Which share of Br replaced by Cl gives CsPbBr3 (cubic perovskite) a formation energy of -1.5529 eV/atom, to within 0.0070 eV/atom? Calculations with PBEsol in GPAW 26.7.0 are used to find out. Consider only 0, 33.3, 66.7 and 100 %, since runs at any other setting are not possible here.

We begin at 66.7 % and obtain -1.5010 eV/atom.

Since the value is too high and one run does not fix the direction, a second point is taken at 33.3 %. It gives -1.4530 eV/atom.

Wrong direction. We try 100 % instead, which gives -1.5512 eV/atom.

The result is within the tolerance of the target value, so no further run is needed. The search took three runs.

For reference, every run is collected in the following table, in order of execution.

| share replaced (%) | formation energy (eV/atom) |
|---|---|
| 66.7 | -1.5010 |
| 33.3 | -1.4530 |
| 100 | -1.5512 |